Searching crystals that contain niobium for a chosen maximum zone-centre phonon frequency without LO shift

This search goes through 12 crystals that contain niobium, calculating one maximum zone-centre phonon frequency without LO shift at a time with MACE-MPA-0 in MACE, until one comes within 10.00 cm⁻¹ of 289.93 cm⁻¹. We start from the mean nearest-neighbour distance of each candidate, which earlier calculations have already provided:

| candidate | mean nearest-neighbour distance (Å) |
|---|---|
| Nb8Al2C3N3 (P-3m1) | 2.28 |
| Ta3Nb3In2 (Pmm2) | 2.71 |
| NbAl5 (R-3c) | 2.74 |
| ScNbO4 (Cmmm) | 2.03 |
| Ba2TaNbO6 (P4/mmm) | 2.22 |
| TiNb3Ru8 (P-4m2) | 2.68 |
| HfTiNbN3 (Imm2) | 2.18 |
| NbVS4 (Cmmm) | 2.36 |
| NbMnC2 (P6_3/mmc) | 2.10 |
| Zr2Nb4C3N3 (P3m1) | 2.24 |
| RbLiNb2S6 (R32) | 2.53 |
| NbSi (Cmmm) | 2.59 |

In earlier results for crystals that contain niobium, the mean nearest-neighbour distance and the maximum zone-centre phonon frequency without LO shift mostly move in opposite directions, so a larger mean nearest-neighbour distance points to a lower maximum zone-centre phonon frequency without LO shift. This guides the choice.

First, we calculate Ta3Nb3In2. The result is 96.19 cm⁻¹. That is too low. Moving to a smaller mean nearest-neighbour distance, we take NbVS4, whose mean nearest-neighbour distance is 2.36 Å. Its result is 349.54 cm⁻¹. Since the result is above the target, we look for a larger mean nearest-neighbour distance. RbLiNb2S6, at 2.53 Å, gives 390.30 cm⁻¹. For RbLiNb2S6, the value moved away from the target, contrary to the rule of thumb. This shows that the mean nearest-neighbour distance does not decide everything, and we continue. Since the result is above the target, we look for a larger mean nearest-neighbour distance. TiNb3Ru8, at 2.68 Å, gives 288.38 cm⁻¹. This crystal is the one we were looking for, so the search ends after four runs.